Using CP2K 2026.2 with PBE+D3, we determined which biaxial strain in the (001) plane brings the mean nearest-neighbour distance of Ga2AsP (P-4m2) to 2.3978 Å, allowing a deviation of 0.0020 Å. Runs are available at -1.6, -0.8, 0, +0.8 and +1.6 % and at no other settings.

We began at 0 %, which yields 2.4097 Å. The current value is too high. As stretching a crystal usually moves its atoms apart, the appropriate next setting is -1.6 %, and this yields 2.3947 Å.

Since the target is bracketed by the runs at -1.6 % and 0 %, the next calculation was made at -0.8 %, within this interval, and yields 2.4022 Å. No available setting meets the tolerance. The target, 2.3978 Å, lies between the results for the neighbouring settings -1.6 % and -0.8 %, of which -1.6 % comes closer, at 2.3947 Å. Interpolating linearly between them places the target at approximately -1.27 %.